Among 12 films that contain gallium, we look for an ionisation energy of 4.897 eV, within 0.080 eV. Calculations with PBEsol in GPAW 26.7.0 handle one candidate at a time. These calculations start from structures relaxed with PBE.

For each candidate, the band gap comes from earlier calculations. They are listed below.

```
candidate,crystal structure,film,band gap (eV)
AlGaO3(100),C2/m,11.8 Å,2.9
Sc2GaN3(10-10),P-3m1,10.9 Å,1.0
CaGa2As2(11-20),R-3m,8.1 Å,0.2
GaInAs2(11-20),P3m1,8.4 Å,1.1
GaInBiAs(11-20),R3m,6.7 Å,0.2
GaAlP2(11-20),R3m,3.9 Å,2.0
GaAlN2(10-10),R-3m,3.4 Å,0.3
GaIn2SbP2(11-20),P3m1,6.4 Å,0.5
Ga2SbAsP2(100),Imm2,5.9 Å,0.3
AlGaCu2O4(11-20),P-3m1,5.9 Å,1.0
InGaZnO4(11-20),R3m,6.7 Å,1.5
GaIn2SbAs2(010),Imm2,19.6 Å,0.2
```

The choice of candidates draws on a trend seen in films that contain gallium. There, a larger band gap mostly goes with a higher ionisation energy.

The first calculation is for GaIn2SbAs2(010). It yields 4.596 eV. That is too low, so the next candidate should have a larger band gap. The choice is GaIn2SbP2(11-20), whose band gap is 0.5 eV. It gives 4.970 eV. That makes this crystal the answer. It took two runs to find it.